We want the mean nearest-neighbour distance of Sc2TeSe (P3m1) at 2.7639 Å, within 0.0010 Å, and need the biaxial strain in the (0001) plane that gets us there. Method: PBE+D3(BJ), program: the unnamed code. The available settings are limited to -1.6, -0.8, 0, +0.8 and +1.6 %, and the answer must be sought among these.

We started at 0 % and got 2.7691 Å. The value so far is too high. Since stretching a crystal usually moves its atoms apart, the next run uses −0.8 %, which gives 2.7643 Å. Close enough to 2.7639 Å, so we're done.